Finding the strain along [110] under uniaxial stress that gives Zr3HfO8 (P-4m2) a target minimum direct gap

Question: at which strain along [110] under uniaxial stress does the minimum direct gap of Zr3HfO8 (P-4m2) reach 7.259 eV, within 0.010 eV? Calculations with GLLB-SC in GPAW answer it. Geometries were not relaxed here. They were taken from a relaxation with r2SCAN. Runs are available only at 0, +0.8, +1.6 and +2.4 %.

At +2.4 %, the first run gives 7.097 eV.
Since the first value was too low and came from an end setting, the search can only move one way. It moves to +1.6 %, which gives 7.181 eV.
The last two runs, joined by a straight line, point to about +0.86 %. The closest available setting is +0.8 %, which gives 7.253 eV.
That is close enough to 7.259 eV. Search done after three runs.